## WSeS (Cm): adjusting strain along [010] under uniaxial stress to reach a chosen minimum direct gap

Task for WSeS (Cm): tune the strain along [010] under uniaxial stress until the minimum direct gap hits 1.39 eV, within 0.01 eV. All runs use PBE+D3(BJ) in the unnamed plane-wave code. We can run the calculations only at -1.5, 0, +1.5 and +3 %.

At +1.5 % the calculation returns 1.43 eV.

Too high so far, and the direction is unclear from a single run. We add a run at 0 %: 1.39 eV. That lies close enough to 1.39 eV, and the search ends after two runs.